To find a crystal among 11 crystals of space group C2 whose band gap equals 2.9 eV within 0.1 eV, we calculated the band gap candidate by candidate using optB88-vdW in VASP. Prior to these calculations, the crystal structures were relaxed with r2SCAN. For all candidates, the mean atomic mass is available in advance and is summarized below.

```
candidate,mean atomic mass (u)
TiSiO4,23.32
Cs2GePbO4,76.21
Zn2Sn2SbP3,72.86
Zn2Sn2Sb3P,95.55
TiNbSi3Ge,49.61
Li2Al2SeS3,30.37
Rb2GePbO4,64.35
AgAu2Pt3,181.17
Li2In2SeS3,52.33
HfTiSi3Ge,63.87
Ag3Au2Pt,152.10
```

Earlier results for crystals of space group C2 show that those with a higher mean atomic mass mostly have a smaller band gap, and this trend guided the choice among the candidates.

We began with HfTiSi3Ge, for which the calculation yields 0.0 eV. The value falls short of the target, and we therefore selected TiSiO4, whose mean atomic mass of 23.32 u is lower. Its calculation gives 3.6 eV. Going by a linear estimate through the last two results, the target lies at a mean atomic mass near 31.20 u. Among the remaining crystals, Li2Al2SeS3 is closest with 30.37 u, and it gives 3.4 eV. As the value lies above the target, the search continued with TiNbSi3Ge, which has a higher mean atomic mass of 49.61 u and gives 0.0 eV. Taken together with the rule that guided the search, the results so far place the desired crystal at a mean atomic mass between 30.37 u and 49.61 u. None of the candidates that remain untried falls within this interval, so the search ends here without a match. The closest value obtained was that of Li2Al2SeS3, at 3.4 eV.